A search among crystals that contain aluminium for a prescribed formation energy

The aim is to identify, from 11 crystals that contain aluminium, a crystal whose formation energy equals -0.273 eV/atom with a tolerance of 0.040 eV/atom. Candidates are calculated one after another with PET-OMAD-S+D3(BJ) in UPET 0.3.1.

The volume per atom of each candidate, known from earlier calculations, is listed below.

```
candidate       structure  volume per atom (Å³)
Sc2AlInN4              Cm                10.560
AlInP2             Pmc2_1                22.164
AlCuS2              I-42d                17.539
Al5Ga3In4As6P6         P1                22.499
Al2In3As5            Imm2                25.140
Al2GaInN4           I-42m                11.611
CaAl2S4            spinel                20.119
Al4Ga3As6N            R3m                20.328
Al3As2N              P3m1                17.819
AlGaIn2N4             R3m                12.925
AlBAsN                R3m                12.090
```

For crystals that contain aluminium, earlier data suggest that the formation energy is mostly higher where the volume per atom is larger, which is used to direct the search. The search starts with CaAl2S4, yielding -1.419 eV/atom. Since the result lies below the target, the next candidate should have a larger volume per atom. The choice is Al2In3As5 (25.140 Å³), giving -0.214 eV/atom. Since the result lies above the target, the next candidate should have a smaller volume per atom. The choice is Al5Ga3In4As6P6 (22.499 Å³), giving -0.276 eV/atom. This crystal thus satisfies the target, and the search ends after three runs in total.